To find the pressure at which AlB7N8 (P-6m2) has a minimum direct gap of 2.08 eV, within 0.03 eV, a series of PBE+D3(BJ) calculations was run in VASP. Runs can be performed at 0, 1.5, 3 and 6 GPa, and at no settings in between.

A first calculation at 0 GPa returns 2.71 eV.

The opening run sat at one end of the available settings, and the value it produced was too high. The remaining candidates all lie on one side, so 1.5 GPa comes next. Its result is 2.48 eV.

According to a straight line through the previous two runs, the target lies at about 4.1 GPa. At 3 GPa, the setting closest to this, the calculation gives 2.32 eV.

From the last two runs, a linear estimate puts the target at about 5.2 GPa. The closest setting available is 6 GPa, and there the result is 2.06 eV.

The value is close enough to the target, and the search ends after four runs.